Target density: candidates among crystals that contain zinc

The task is to find a density of 3.90 g/cm³, within 0.20 g/cm³, among 13 crystals that contain zinc. Candidates are calculated one at a time using PET-MAD-S 1.6 in UPET.

The table below lists the mean atomic mass of each candidate, which is already known:

| candidate | structure | mean atomic mass (u) |
|---|---|---|
| Zn2Cd3HgS6 | P3m1 | 71.75 |
| ZnCd4SeS4 | Cm | 72.22 |
| Mg2Zn2HF7 | Cm | 26.11 |
| MgZn2Ag | Heusler | 65.73 |
| Zn2AlAgSe2S2 | Fmm2 | 60.96 |
| Zn2CdSeS2 | P3m1 | 64.38 |
| Lu2ZnO4 | I4/mmm | 68.47 |
| Rb2MgZnF6 | P4/mmm | 37.46 |
| ScZn2Au | Heusler | 93.17 |
| ZrZn2AuPd4 | R-3m | 105.58 |
| Ca4ZnO5 | I4/m | 30.57 |
| Zn2TeSe | R-3m | 84.33 |
| ZnCdSe2 | Pmn2_1 | 83.93 |

For crystals that contain zinc, earlier results link a higher mean atomic mass to a higher density in most cases. Candidates are picked with this in mind.

1. First, Zn2CdSeS2: the result is 4.75 g/cm³.
2. To bring the value down, the next candidate has a lower mean atomic mass. This is Zn2AlAgSe2S2 at 60.96 u, giving 4.61 g/cm³.
3. Too high. The next choice is Rb2MgZnF6, whose mean atomic mass of 37.46 u is lower, and its result is 4.58 g/cm³.
4. Since the value is above the target, we turn to Ca4ZnO5, with a lower mean atomic mass of 30.57 u. It returns 3.92 g/cm³.

This crystal falls within the tolerance and is therefore the match. The search took four runs.